# Finding a crystal with a specified volume per atom among crystals that contain boron

We ask which of 12 crystals that contain boron has a volume per atom of 10.20 Å³, within 0.20 Å³. We compute the volume per atom for one candidate at a time with BLYP+D4 in VASP 6.6.1. Each candidate is listed with its known mean atomic mass.

```
candidate	structure	mean atomic mass (u)
BN	R3m	12
BPO4	I-4	18
BAs	zinc blende	43
BP	zinc blende	21
ZrB2	P6/mmm	38
MgB	CsCl type	18
ZrB	rock salt	51
BN	P6_3/mmc	12
MgB2	P6/mmm	15
BN	wurtzite	12
BAs	P4/mmm	43
TiB2	P6/mmm	23
```

Earlier results for crystals that contain boron show that a higher mean atomic mass mostly goes with a larger volume per atom. This trend guides the choice of candidates.

1. We compute BN (wurtzite) first and obtain 5.89 Å³.
2. The value lies below the target, so we move to a higher mean atomic mass. ZrB2 has 38 u and gives 10.10 Å³.

The target, 10.20 Å³, is thus met by this crystal. In total the search took two runs.